The aim is to find the pressure at which Au (fcc) reaches a volume per atom of 16.216 Å³, to within 0.090 Å³. We use PBEsol calculations, run in VASP. Calculations are only available at the following settings: 0, 3, 6 and 12 GPa.

To begin with, we calculate at 0 GPa and get 17.003 Å³.

With the value too high at this point, the physics helps: pressure lowers the volume per atom. Following that, the next setting is 6 GPa, which gave 16.482 Å³.

The last step went the right way but not far enough, so we go further, to 12 GPa. That gives 16.050 Å³.

This one does not resolve. The target, 16.216 Å³, falls between the results for the neighbouring settings 6 GPa and 12 GPa, and both are outside the tolerance. 12 GPa is the closer of the two, giving 16.050 Å³. A straight-line estimate places the target at about 9.7 GPa.